Crystals of space group P3m1: selecting by volume per atom

Question: which of 9 crystals of space group P3m1 has a volume per atom of 18.836 Å³, within 0.600 Å³? The volume per atom is calculated with MACE-MPA-0+D3(BJ) in MACE, one candidate at a time. Known beforehand: the mean atomic mass of every candidate.

```
candidate   mean atomic mass (u)
TiSn3Se5S3                  74.6
Al5InAs6                    58.3
YGaO3                       41.3
ZrSiC2                      35.8
Al2CS                       24.5
Al2InN3                     35.1
In4Te2SeS                  103.2
AlGa2N3                     34.7
GaIn3S4                     67.8
```

For crystals of space group P3m1, a higher mean atomic mass mostly goes with a larger volume per atom. We use this to pick the next candidate.

The first candidate is GaIn3S4. Its volume per atom comes out at 25.846 Å³. Since the result is too high, the next candidate has a lower mean atomic mass. This is YGaO3, with 41.3 u. Its result: 12.562 Å³. By a linear estimate the target lies at a mean atomic mass near 53.8 u. Among those left, Al5InAs6 is closest (58.3 u). Its result: 23.701 Å³. After three runs, no crystal was found. The wanted crystal should have a mean atomic mass from 41.3 u to 58.3 u. This follows from the results and from the rule that guided the search. None of the remaining candidates falls in that window. The nearest value came from Al5InAs6: 23.701 Å³.